Selecting a crystal from point defects in crystals that contain silicon by its maximum gap near the Fermi level

Which of 15 point defects in crystals that contain silicon has a maximum gap near the Fermi level of 1.1 eV, within 0.1 eV? We calculate the maximum gap near the Fermi level one candidate at a time with PBE in GPAW 26.7.0. The distance to the site's neighbours of each candidate is known from earlier calculations and is listed in the following table.

| candidate | crystal structure | defect | mean distance to neighbours (Å) |
|---|---|---|---|
| ZrSiC2 | P3m1 | 11.1% Ga | 2.1451 |
| Si2GeN4 | I-42d | 25% In | 2.0421 |
| Si2GeC3 | P3m1 | 25% Al | 2.0106 |
| Zr2SiGeO8 | I-4 | Ta-doped, cell of 24 atoms | 2.1799 |
| Ti2Si3C5 | P3m1 | Ta-doped, cell of 30 atoms | 2.0403 |
| Si5SnC6 | Cm | B-doped, cell of 24 atoms | 2.0018 |
| TiSiO4 | Cmmm | 12.5% F | 2.0900 |
| Si3Ge3N8 | P-6 | Ce-doped, cell of 28 atoms | 2.1467 |
| Si3Ge9N16 | P1 | Sn-doped, cell of 28 atoms | 2.0127 |
| SiGeP2 | – | 16.7% Se, sheet | 2.5368 |
| Si5GeN8 | R-3m | Sb-doped, cell of 28 atoms | 2.0708 |
| Li2MoSiTe6 | Cm | Se-doped, cell of 30 atoms | 2.5481 |
| Si3Ge | P3m1 | As-doped, −1.5% biaxial strain in the (0001) plane, cell of 36 atoms | 2.4340 |
| Si3N4 | I-43d | 6.25% C | 1.8342 |
| SiSnC2 | P3m1 | In-doped, cell of 36 atoms | 2.1825 |

Earlier results for point defects in crystals that contain silicon show that those with a larger distance to the site's neighbours mostly have a smaller maximum gap near the Fermi level, and this guided the choice of candidates. The first candidate is Sb-doped Si5GeN8, whose maximum gap near the Fermi level comes out as 1.9 eV. With the result too high, the search moves to In-doped SiSnC2, whose distance to the site's neighbours of 2.1825 Å is larger, and obtains 1.0 eV. The search thus ends with this crystal as the one that was sought.